**Screening crystals of three elements for a wanted value of density**

I want to find, among 15 crystals of three elements, one with a density of 12.6 g/cm³ within 0.3 g/cm³. Each candidate is calculated separately with vdW-DF-cx in Quantum ESPRESSO 7.5. The table lists the mean atomic mass, which I already have for all candidates.

```
candidate	mean atomic mass (u)
MgCdAg2 (Heusler)	88.11
La3InN (Pm-3m)	109.11
PbZrO3 (Amm2)	69.28
CdAg2Au (Heusler)	131.28
YPd2Si2 (I4/mmm)	71.58
B4PN3 (Amm2)	14.53
GaAlAs2 (P-4m2)	61.64
In2SeS (R3m)	85.17
YFe2Si2 (I4/mmm)	51.35
ZnGeN2 (R3m)	41.51
RuWN2 (P3m1)	78.23
Al4PN3 (Amm2)	22.62
MgZnSe2 (R-3m)	61.91
GaInAs2 (P-4m2)	83.60
YNi2Si2 (I4/mmm)	52.49
```

In earlier results for crystals of three elements, the density is mostly higher when the mean atomic mass is higher. This tells me which candidate to try.

I begin with YFe2Si2 and get a density of 5.9 g/cm³.

Too low. I move to a higher mean atomic mass and choose CdAg2Au (131.28 u), which gives 12.4 g/cm³.

This crystal meets the requirement, and the search ends.